Target: a band gap of 0.8 eV ± 0.1 eV, among 11 crystals that contain oxygen. Each band gap is calculated individually with PBE in VASP. Known values of formation energy from earlier calculations are collected here for all candidates.

\begin{tabular}{lrr}
\hline
candidate & structure & formation energy (eV/atom) \\
\hline
MgSn5O6 & Cm & -1.45 \\
YFeO3 & cubic perovskite & -2.20 \\
ZrTiO4 & P2/c & -3.24 \\
NaTaH3O & P-1 & -0.66 \\
SrMgHfTiO6 & Pmmm & -2.91 \\
Mn2NiO3 & P-3m1 & -1.12 \\
TiAg2WO6 & R3 & -1.74 \\
SiSbAsO7 & P6\_3 & -1.50 \\
LaYSi2O7 & C2 & -3.23 \\
CaMoGeO6 & P312 & -2.14 \\
Nd2MnO4 & I4/mmm & -2.74 \\
\hline
\end{tabular}

Earlier results for crystals that contain oxygen show that those with a higher formation energy mostly have a smaller band gap. This guides the choice of the next candidate.

1. The search begins with NaTaH3O, whose band gap is 0.0 eV.
2. Too low. The next candidate, Mn2NiO3, has a lower formation energy of −1.12 eV/atom and gives 0.8 eV.

This is the crystal the search was looking for.